The aim is to locate the share of In replaced by Ga for which the Debye temperature of InAs (zinc blende) comes to 248.4 K within 5.0 K, using r2SCAN+D4 in the unnamed plane-wave code. Runs are only possible at 0, 25, 50, 75 and 100 %, so the answer has to come from one of those settings.

The first run, at 75 %, gives 317.9 K.

That is higher than wanted. To find out in which direction to move, a second run was done at 100 %, with the result 352.0 K.

Drawing a straight line through the two most recent points puts the target near 24 %, so the next run is at 25 %, the closest setting available, and it yields 268.1 K.

Following a linear estimate based on the last two runs, the target lies near 7 %. The nearest available choice, 0 %, gives 247.9 K.

That falls within the tolerance, so no further runs are needed.